The biaxial strain in the (001) plane that gives LuNbO4 (P2/c) a chosen density

Runs with r2SCAN in VASP 6.6.1 search for the biaxial strain in the (001) plane that brings the density of LuNbO4 (P2/c) to 7.84 g/cm³, within 0.01 g/cm³. At -0.75, 0, +0.75 and +1.5 % a run is possible, and at no other setting.

A first calculation at +0.75 % returns 7.69 g/cm³.

Because stretching a crystal usually lowers its density, a value that is too low calls for a move toward 0 %. There the result is 7.77 g/cm³.

A straight line through the last two runs reaches the target near −0.66 %. The nearest available setting is −0.75 %, which gives 7.84 g/cm³.

This lies within the tolerance. Done in three runs.